Which of 11 crystals that contain selenium has a transverse speed of sound of 1.598 km/s, within 0.020 km/s, is determined by calculating the transverse speed of sound for one candidate at a time with MACE-MPA-0 in MACE 0.3.16.

The volume per atom of each candidate is known from earlier calculations and is listed below.

```
candidate,structure,volume per atom (Å³)
Zn3Cd2Se4S,R3m,25.5
VCr2AlSe6,R3,20.6
Ga4Te2SeS,Pm,28.9
HgCdSe2,P4/mmm,24.2
Hg5Se2S3,R3m,28.7
Zn4Te2SeS,R3m,25.9
Cr2AlSbSe6,R3,24.2
In3AgSb2Se2,P-4m2,32.6
Ga4SiGeSe2,I-4,24.1
Pb4TeSe2S,I4/mmm,31.0
Cu6SbAsSe8,Amm2,22.9
```

Earlier results for crystals that contain selenium show that those with a larger volume per atom mostly have a lower transverse speed of sound. For crystals that contain selenium, this is used to guide the choice. The first candidate is Cu6SbAsSe8, with a calculated transverse speed of sound of 1.678 km/s. As the last value lies above the target, HgCdSe2, with a larger volume per atom of 24.2 Å³, follows. It yields 1.611 km/s. This crystal is therefore the one sought, and the search ends after two runs.